The target is a lattice parameter a of 5.19 Å (within 0.01 Å) for Lu2AlGaO6 (R3). Calculations with r2SCAN in the unnamed plane-wave code locate the required share of Lu replaced by Sc. Within this study, simulations are restricted to 0, 25, 50, 75 and 100 %.

Initially, at 0 %, the value is 5.28 Å.

Starting from the outermost setting produced a result that was too high. This leaves one side of the range, and 50 % is tried next, giving 5.19 Å. This lies within the tolerance of the target, so the search ends after two runs.